# Biaxial strain in the (001) plane as a control on the maximum zone-centre phonon frequency without LO shift of InN (rock salt)

Our target is a maximum zone-centre phonon frequency without LO shift of 359 cm⁻¹ for InN (rock salt), within 4 cm⁻¹. We vary the biaxial strain in the (001) plane and calculate each setting with WC in SIESTA 5.4.2. We treat the settings as a discrete list: -2.4, -1.6, -0.8 and 0 %. A run at any value outside this list is not possible.

We start with 0 % and obtain 282 cm⁻¹. Our first choice is the setting at one end of the range, and the result is too low. Only one side is left to search. We continue with -1.6 %, which gives 342 cm⁻¹. The last two runs, joined by a straight line, put the target at about -2.05 %. We take -2.4 % as the nearest setting and find 361 cm⁻¹. This is within the tolerance, so the search stops here.